### A search among crystals that contain sulfur for a given effective hole mass

Among 10 crystals that contain sulfur, one with an effective hole mass of 0.56 mₑ, within 0.02 mₑ, is sought. Calculations with PBEsol in FLEUR are run one candidate at a time. Relaxation of the structures was done earlier, with PBE. Earlier calculations give the band gap of each candidate. The table lists these values.

```json
[
  {"candidate": "Cd2TeS", "structure": "P-4m2", "band gap (eV)": 0.3},
  {"candidate": "Pb2SeS", "structure": "Pmm2", "band gap (eV)": 0.4},
  {"candidate": "MgHgS2", "structure": "P3m1", "band gap (eV)": 0.7},
  {"candidate": "ZrSO", "structure": "half-Heusler", "band gap (eV)": 1.1},
  {"candidate": "NaNbS2", "structure": "P6_3/mmc", "band gap (eV)": 0.6},
  {"candidate": "Pb3SeS2", "structure": "I4/mmm", "band gap (eV)": 0.3},
  {"candidate": "CeSO", "structure": "half-Heusler", "band gap (eV)": 1.1},
  {"candidate": "Zn2CdHgS4", "structure": "P3m1", "band gap (eV)": 0.6},
  {"candidate": "Pb2SeS", "structure": "Fd-3m", "band gap (eV)": 0.3},
  {"candidate": "Zn4CdS5", "structure": "I-4m2", "band gap (eV)": 1.6}
]
```

Among crystals that contain sulfur, a larger band gap mostly goes with a larger effective hole mass. This follows from earlier results and guides the search.

Zn2CdHgS4 is the first candidate. It gives 0.27 mₑ. This is under the target. Next is ZrSO, with a larger band gap of 1.1 eV. The result is 0.57 mₑ. This crystal meets the target. The search took two runs.